Goal: the biaxial strain in the (110) plane at which AlAs (zinc blende) has a mean nearest-neighbour distance of 2.4894 Å, within 0.0020 Å. Calculations with PBE in GPAW. Settings other than -1.6, -0.8, 0, +0.8 and +1.6 % cannot be run.

Beginning at +1.6 %: 2.4937 Å. Stretching a crystal usually moves its atoms apart. With the value too high, this points to 0 %, which gives 2.4837 Å. By a linear estimate the target lies at about +0.91 %. Next run at +0.8 %, the nearest setting: 2.4886 Å. The target of 2.4894 Å is met within tolerance, so the search stops here.